## Finding the biaxial strain in its plane that gives Ga6Te3Se2S (single layer) a chosen minimum direct gap

Runs with HSE06@PBE in GPAW 26.7.0 are used to find the biaxial strain in its plane that brings the minimum direct gap of Ga6Te3Se2S (single layer) to 2.12 eV, within 0.02 eV. The structures were relaxed beforehand with PBE. Calculations are available only at 0, +1, +2 and +3 %.

A first run at +3 % yields 1.83 eV. Too low at the end of the range: the first run leaves only one side to search. Running +2 % next gives 2.00 eV. A linear estimate from the last two runs puts the target near +1.3 %. The closest available setting is +1 %, which gives 2.11 eV. This is within the tolerance, so the search ends after three runs.